**Exercise: the density of Sr2TiMoO6 (I4/m) as a function of the strain along [100] under uniaxial stress**

Suppose we need Sr2TiMoO6 (I4/m) with a density of 5.61 g/cm³, within 0.01 g/cm³. Which strain along [100] under uniaxial stress achieves this? Calculations with PBE in VASP 6.6.1 will tell. Calculations are available only at the following settings: -4.5, -3, -1.5 and 0 %.

The first run, at 0 %, gives 5.50 g/cm³. The value so far is too low. Because stretching a crystal usually lowers its density, the next setting should lie on the side this indicates, so we try -1.5 %. It gives 5.54 g/cm³. Drawing a straight line through the last two points gives an estimate of about -4.1 %. We run the nearest setting, -4.5 %, and get 5.61 g/cm³. Since this result is within the tolerance of the target, no further run is needed.